**Selecting from crystals that contain copper by transverse speed of sound**

Which of 12 crystals that contain copper has a transverse speed of sound of 1.9 km/s, within 0.1 km/s? The transverse speed of sound is calculated for one candidate at a time with MACE-MPA-0 in MACE. For each candidate, the volume per atom has already been calculated. These values are as follows.

```
candidate           volume per atom (Å³)
AlCu2Ag (R3m)                     14.476
CoCu3 (R-3m)                      11.686
MgAl4CuO8 (F-43m)                  9.757
CuSnO3 (Pca2_1)                   11.287
Cu2O (Pn-3m)                      13.176
Ga2CuAuO4 (P-6m2)                 12.078
Mg2GaCuTe4 (I-42m)                31.488
ZnCd2CuGe2O8 (Pm)                 11.549
Al4CuAg (I422)                    16.441
Al2Ni2Cu3Ag3 (Pm)                 14.261
TlCu7O4 (C2/m)                    14.915
InCu7O4 (P2/m)                    14.244
```

In earlier results for crystals that contain copper, the volume per atom and the transverse speed of sound mostly move in opposite directions, so that a larger volume per atom tends to accompany a lower transverse speed of sound. This informs the choice of candidate.

Calculation begins with MgAl4CuO8, which gives 4.7 km/s. Being too high, the last result points to a larger volume per atom. Mg2GaCuTe4, with 31.488 Å³, is calculated next and gives 1.9 km/s. This crystal therefore meets the requirement, and the search concludes after two runs.